Search across crystals that contain zirconium for a given maximum zone-centre phonon frequency without LO shift

The aim is to find, among 11 crystals that contain zirconium, one with a maximum zone-centre phonon frequency without LO shift of 683.4 cm⁻¹ within 20.0 cm⁻¹. Candidates are calculated one by one using PBEsol in the unnamed plane-wave code.

Each candidate's mean nearest-neighbour distance has already been calculated. The values are summarised in the table below.

| candidate | structure | mean nearest-neighbour distance (Å) |
|---|---|---|
| ZrTaVSi6 | P2 | 2.538 |
| ZrTiSe4 | P2/c | 2.531 |
| ZrTi2Pb3O9 | Pm | 2.019 |
| ZrTaC2 | R-3m | 2.253 |
| ZrRu2Si2 | I4/mmm | 2.484 |
| Zr2TaGe6 | C222 | 2.706 |
| MgZr3 | I4/mmm | 3.099 |
| BaSrZr2O6 | R3m | 2.202 |
| ZrTaGe2 | P4/mmm | 2.640 |
| ZrTaB2 | P4/mmm | 2.346 |
| ZrO2 | Pbca | 2.051 |

Among crystals that contain zirconium, a larger mean nearest-neighbour distance has mostly gone with a lower maximum zone-centre phonon frequency without LO shift in earlier results. The search uses this to decide which candidate to try. First, ZrTaGe2 is calculated, giving 289.6 cm⁻¹. The result lies below the target. We therefore move to a smaller mean nearest-neighbour distance and try ZrO2 (2.051 Å), which gives 780.4 cm⁻¹. The last two results, joined by a straight line, indicate a mean nearest-neighbour distance of around 2.167 Å. The closest candidate still available is BaSrZr2O6 (2.202 Å). Its result is 819.1 cm⁻¹. The result for BaSrZr2O6 moved away from the target, contrary to the rule of thumb, so the mean nearest-neighbour distance does not determine the outcome on its own. The search continues. As the value exceeds the target, a crystal with a larger mean nearest-neighbour distance is chosen next. This is ZrTaB2, at 2.346 Å, and the result is 638.7 cm⁻¹. Linear estimate for the mean nearest-neighbour distance at the target: about 2.310 Å. Nearest remaining candidate: ZrTaC2, at 2.253 Å, giving 696.4 cm⁻¹. As this falls within the tolerance, the search ends with this crystal after five runs.